Target: a mean nearest-neighbour distance of 2.205 Å for Ca2PbO4 (Pbam), within 0.002 Å. Calculations with PET-OMAD-S in UPET search over thickness of a film with (010) faces. Only the settings 5, 9.9, 14.9 and 19.8 Å are available for runs.

Run one: 14.9 Å, with 2.211 Å.

The value exceeds the target, and the right direction is not yet clear. At 5 Å, the result is 2.176 Å.

One side of the target is at 5 Å, the other at 14.9 Å. The run at 9.9 Å, between them, gives 2.204 Å.

The result lies within tolerance, and the search is complete after three runs.